## Screening crystals that contain copper by formation energy

We search among 12 crystals that contain copper for one with a formation energy of −0.4218 eV/atom within 0.0200 eV/atom, computing one candidate after the other with PBEsol in GPAW 26.7.0. Earlier calculations give the mean nearest-neighbour distance of each candidate, as the following table lists.

| candidate | structure | mean nearest-neighbour distance (Å) |
|---|---|---|
| GaNi2Cu | Heusler | 2.45 |
| Cu4Ag2AuSn | P3m1 | 2.59 |
| Cu2AuSn | P-6m2 | 2.53 |
| Cu2ZnSnS4 | I-42m | 2.30 |
| AlFeCu3Pd3 | P-4m2 | 2.61 |
| Al8Cu3Ru | C222 | 2.52 |
| Al2Cu | antifluorite | 2.48 |
| Al2CdCu | P-3m1 | 2.50 |
| ZnCu2GeSe2S2 | Pmn2_1 | 2.30 |
| CuHg4As3 | P-6m2 | 2.74 |
| Al3CuAg | P2/m | 2.54 |
| ScInCu2 | Heusler | 2.73 |

To choose candidates, we use a trend from earlier results: among crystals that contain copper, a larger mean nearest-neighbour distance mostly comes with a higher formation energy. A first calculation for Al2Cu yields −0.1801 eV/atom. Since the value is too high, we choose ZnCu2GeSe2S2, with a smaller mean nearest-neighbour distance of 2.30 Å, and obtain −0.4163 eV/atom. With this the target −0.4218 eV/atom is reached, and this crystal is our answer. The search uses two runs.